Biaxial strain in the (11-20) plane as a means of setting the mean nearest-neighbour distance of Co2RuSi6 (P-3m1)

For Co2RuSi6 (P-3m1), the biaxial strain in the (11-20) plane is sought that yields a mean nearest-neighbour distance of 2.2817 Å, with a tolerance of 0.0020 Å. Answers are obtained from PBEsol calculations carried out with VASP. In the present work, only the settings -1, 0, +1 and +2 % were accessible to calculation.

A first calculation is made at 0 %, giving 2.2884 Å. The value obtained so far is too high. Since stretching a crystal usually moves its atoms apart, the next run used −1 %, which gave 2.2772 Å. Results for the neighbouring settings −1 % and 0 % lie on either side of the target of 2.2817 Å, and neither is within the tolerance. The best available setting is thus −1 %, which gives 2.2772 Å. Interpolating linearly between the two results yields an estimate of about −0.6 %.